## Searching crystals of two elements for a target density of states at the Fermi level

Here we go through 11 crystals of two elements, calculating the density of states at the Fermi level of one at a time with LAK in VASP 6.6.1, until one reaches 0.39 states/eV per atom within 0.03 states/eV per atom. For each candidate the mean nearest-neighbour distance is already known from earlier calculations:

```
candidate,structure,mean nearest-neighbour distance (Å)
TaC,zinc blende,2.1001
NiRu,CsCl type,2.5426
ZrN,rock salt,2.3142
TaNb,Cmmm,2.9163
HfN,rock salt,2.2742
TaN,rock salt,2.2192
NbMo,Cmmm,2.8082
TaW3,Fm-3m,2.7889
CuW3,Fm-3m,2.7121
NbW,Cmmm,2.8123
AlW3,Fm-3m,2.7366
```

Earlier results for crystals of two elements show that those with a larger mean nearest-neighbour distance mostly have a higher density of states at the Fermi level. This guides the choice of candidates.

Our first choice is TaNb, with a result of 1.39 states/eV per atom. This is too high, so we go to a crystal with a smaller mean nearest-neighbour distance: TaC, whose mean nearest-neighbour distance is 2.1001 Å. It gives 0.30 states/eV per atom. Linear estimation from the last two results points to a mean nearest-neighbour distance of about 2.1675 Å. Next is TaN, closest at 2.2192 Å, giving 0.36 states/eV per atom. This is the crystal we were after, which ends the search after three runs.